# Determination of the strain along [001] under uniaxial stress that gives Ga3SbAs2 (Cm) the required uniaxial stress

At which strain along [001] under uniaxial stress does Ga3SbAs2 (Cm) attain a uniaxial stress of 1.3 GPa, within a tolerance of 0.1 GPa? Calculations with PET-OMat-S in UPET are used to answer this. Calculations are available only at the following settings: -1.6, -0.8, +0.8 and +1.6 %.

An initial calculation at -0.8 % yields -0.7 GPa. The present value is too low. As more stretching needs more tensile stress, the appropriate next setting is +0.8 %. The calculation at this setting gives 0.7 GPa. Fitting a straight line to the two most recent runs gives an estimate of about +1.49 %. The nearest setting that can be used is +1.6 %, where the result is 1.3 GPa. The deviation from 1.3 GPa is within the tolerance. The search is therefore complete after three runs.